# Which of the crystals of space group P6_3/mmc that contain phosphorus has the shear modulus we want

The goal is to find, among 9 crystals of space group P6_3/mmc that contain phosphorus, one with a shear modulus of 47.6 GPa to within 1.0 GPa. We compute the shear modulus candidate by candidate, using PET-OMAD-S in UPET.

From earlier calculations we already know the formation energy of each candidate:

| candidate | formation energy (eV/atom) |
|---|---|
| MgGa2P2 | -0.386 |
| SrAl2P2 | -0.727 |
| CaGa2P2 | -0.694 |
| Li2CuP | -0.579 |
| K3P | -0.222 |
| SrCuP | -0.854 |
| KCuP | -0.230 |
| SrGa2P2 | -0.673 |
| Ta2PC | -0.839 |

Here is what guides the choice: among crystals of space group P6_3/mmc that contain phosphorus, a higher formation energy mostly goes with a lower shear modulus, going by earlier results.

The search opens with K3P, with a shear modulus of 6.5 GPa.

The result lies below the target. The next candidate therefore has a lower formation energy, namely Li2CuP at -0.579 eV/atom, and gives 46.7 GPa.

Here we have it: this crystal is the one we wanted.